**Finding the pressure that gives MgCu2 (cubic Laves) a chosen mean nearest-neighbour distance**

Using ABINIT 10.8.3 with PBEsol, we search for the pressure giving MgCu2 (cubic Laves) a mean nearest-neighbour distance of 2.527 Å, within 0.005 Å. We can run at 0, 5, 10 and 15 GPa only.

Starting at 0 GPa, the calculation yields 2.592 Å. So far the result is too high. Given that pressure usually brings the atoms closer together, 5 GPa is the natural next step, and it gives 2.555 Å. Drawing a straight line through the last two points puts the target near 8.8 GPa. We run the closest available setting, 10 GPa, and get 2.525 Å. That is close enough to the target of 2.527 Å, and the search stops here.